# A crystal among crystals that contain selenium with the target minimum direct gap

To find which of 9 crystals that contain selenium has a minimum direct gap within 0.07 eV of 2.29 eV, I calculated the candidates in turn with HSE06+D3, using VASP.

For each candidate, the mean nearest-neighbour distance is known from calculations done before:

| candidate | mean nearest-neighbour distance (Å) |
|---|---|
| Ga2Se5 (C2/m) | 2.416 |
| Bi4P2Se3 (P-3m1) | 2.839 |
| MgPSe3 (R-3) | 2.294 |
| In2Se3 (P-3m1) | 2.693 |
| InBiSe3 (R3m) | 2.776 |
| PH2SeC8F3 (P-1) | 1.347 |
| MgAl2Se4 (R-3m) | 2.387 |
| H6SeC8 (P2_1) | 1.209 |
| GaSe (P-6m2) | 2.454 |

For crystals that contain selenium, previous results suggest that a larger mean nearest-neighbour distance tends to mean a smaller minimum direct gap, and I picked candidates accordingly.

I started with In2Se3, whose minimum direct gap came out at 1.23 eV. That was too low. I tried MgPSe3 next, with a mean nearest-neighbour distance of 2.294 Å, which is smaller, and found 3.08 eV. Following a straight line through the last two results, the target lies at a mean nearest-neighbour distance of about 2.464 Å. The nearest crystal left is GaSe (2.454 Å), and its result was 1.91 eV. A straight line through the last two results puts the target at a mean nearest-neighbour distance of about 2.402 Å. Of the crystals left, Ga2Se5 comes nearest (2.416 Å), and it gave 2.35 eV. So this is the crystal I was looking for, and I stopped after four runs.